**Searching among crystals that contain aluminium for a prescribed formation energy**

The question here is which of 11 crystals that contain aluminium has a formation energy of -0.746 eV/atom, within 0.090 eV/atom. The formation energy is calculated with SevenNet-0 in SevenNet, for one candidate at a time. The mean atomic mass is already known for every candidate and is listed in the table below.

```
candidate     structure  mean atomic mass (u)
MgAlGaO4            R3m                    26
Li2AlGaO4          C2/m                    22
GaAlN2             R-3m                    31
TiNbAl2Ru4       P4/mmm                    75
Al2Cu2Au3Sn2       P3m1                   112
LaYAl2O6            R32                    38
AlGaIn2Cd2O8       C2/m                    49
AlIn3Sb2P2           Cm                    85
AlGaIn2O6            R3                    42
AlGa4P4N             Cm                    44
AlSb          NiAs type                    74
```

Among crystals that contain aluminium, a higher mean atomic mass has mostly gone together with a higher formation energy in earlier results. The search makes use of this tendency.

A first calculation, for AlGaIn2Cd2O8, gives -1.750 eV/atom.

Being too low, this points towards a higher mean atomic mass. The candidate TiNbAl2Ru4, with a mean atomic mass of 75 u, gives -0.713 eV/atom.

That agrees with -0.746 eV/atom within the tolerance, so this crystal is the one we were looking for.